Our task is to find the strain along [0001] under uniaxial stress at which Al5GaN6 (P3m1) has a band gap of 5.61 eV, within 0.02 eV. Calculations with PBE0@PBE, run in GPAW, will answer it. The crystal structures used here had been relaxed beforehand with PBEsol. We can carry out runs at -2.4, -1.2, 0, +1.2 and +2.4 % and at no other settings.

The first run, at 0 %, gives 5.49 eV. We are below the target, and one run cannot show the way. A second run, at -1.2 %, gives 5.61 eV. The search is finished, since this value is close enough to 5.61 eV. It took two runs.